**The biaxial strain in the (001) plane that gives ScTaSiGeO8 (I-4m2) a chosen mean nearest-neighbour distance**

At which biaxial strain in the (001) plane does the mean nearest-neighbour distance of ScTaSiGeO8 (I-4m2) come to 1.7626 Å, within 0.0008 Å? Calculations with PBEsol in VASP answer this. Only the settings 0, +0.8, +1.6 and +2.4 % are available for this search.

At +2.4 %, the first calculation gives 1.7678 Å. So far the result is too high, and stretching a crystal usually moves its atoms apart. The next run therefore uses +0.8 % and yields 1.7570 Å.

A straight line through the two latest results meets the target near +1.63 %. The closest available setting is +1.6 %, which gives 1.7624 Å. This lies within the tolerance, so the search stops here.